For GaAlAs2 (P3m1), the aim is a mean nearest-neighbour distance of 2.438 Å, within 0.002 Å. The question is what thickness of a film with (11-20) faces gets there, and PET-MAD-S 1.6 calculations in UPET answer it. Runs are possible at 4, 8, 12 and 16 Å, and at no other settings.

The first run, at 12 Å, gives 2.433 Å. Since the result falls short and one run cannot tell the direction, another run at 4 Å is made. The result is 2.398 Å. Wrong direction, then. Trying 16 Å, on the other side, gives 2.438 Å. This lands close enough to the target of 2.438 Å, and the search stops there.